**Search among crystals that contain indium for a given minimum direct gap**

Candidates are drawn from 10 crystals that contain indium, and for each in turn the minimum direct gap is calculated with PBE+D3(BJ) in VASP. The aim is a value of 1.662 eV, within 0.050 eV. The table below lists the formation energy for each candidate, taken from earlier calculations.

```
candidate,structure,formation energy (eV/atom)
Ga3In5Se5S3,Pm,-0.5275
InSbI6,R3,-0.7412
InBi2SbTe3Se3,Cm,-0.2826
AlGa2InS4,P3m1,-0.7175
InSe,P6_3/mmc,-0.4752
InSbPN,P3m1,0.3222
In2BrClO2,Pmm2,-1.4336
Ga3InSeS3,P3m1,-0.6260
Ga7InSe4S4,Cm,-0.6078
In4Se3S,Pmn2_1,-0.4997
```

The choice is guided by earlier results for crystals that contain indium, in which a higher formation energy is mostly accompanied by a smaller minimum direct gap.

The first candidate is InSe, with a minimum direct gap of 0.360 eV.

With the result below the target, In2BrClO2 follows, having a formation energy of -1.4336 eV/atom, which is lower. Its result is 2.192 eV.

The value lies above the target, so InSbI6, whose formation energy of -0.7412 eV/atom is higher, is calculated next, giving 1.652 eV.

With the target of 1.662 eV met within the tolerance, the search ends here, after three runs, with this crystal.